At which share of Ti replaced by Ni does the volume per atom of Ti (fcc) reach 17.10 Å³, within 0.30 Å³? We answer this with PBE calculations in VASP 6.6.1. Runs are possible only at 0, 25, 50, 75 and 100 %, so the answer is limited to these settings.

A first run at 75 % yields 11.75 Å³. This is too low, and one run does not show which way to go. A second run at 100 % gives 10.87 Å³. Wrong direction: the next run goes to 25 %, on the opposite side, and yields 15.23 Å³. Right direction, not far enough: we move on to 0 % and obtain 17.30 Å³. That meets the target of 17.10 Å³ within the tolerance. The search ends after four runs.

Below, the runs described above are listed in the sequence in which they were made.

| share replaced (%) | volume per atom (Å³) |
|---|---|
| 75 | 11.75 |
| 100 | 10.87 |
| 25 | 15.23 |
| 0 | 17.30 |